Which strain along [010] under uniaxial stress brings the density of ZrHfCo4Si4 (Cmmm) to 7.63 g/cm³, within 0.01 g/cm³? PBE calculations in Quantum ESPRESSO are made at several settings to find out. The available settings are limited to -3, -1.5, 0, +1.5 and +3 %.

Starting at +3 % gives a value of 7.53 g/cm³.

So far the value was too low. The next setting, 0 %, lies on the side indicated by the fact that stretching a crystal usually lowers its density. Its result was 7.63 g/cm³. This lies within the tolerance of the target, so the search ends.